## Effect of share of Mg replaced by Al on the lattice parameter a of Mg (hcp)

Goal: find the share of Mg replaced by Al at which Mg (hcp) has a lattice parameter a of 3.17 Å, within 0.02 Å. We use PBEsol calculations in SIESTA. Values are available at 0, 25, 50, 75 and 100 %. Other settings have no entries.

The first run, at 100 %, gives 2.81 Å.

The first result, from an end setting, was too low. Settings on one side are all that is left. We try 50 % next. The result is 2.99 Å.

Drawing a straight line through the last two results puts the target near 0 %. The closest setting we can use is 0 %. The result is 3.17 Å.

This meets the target of 3.17 Å. The setting is 0 %, with 3.17 Å. The search took three runs.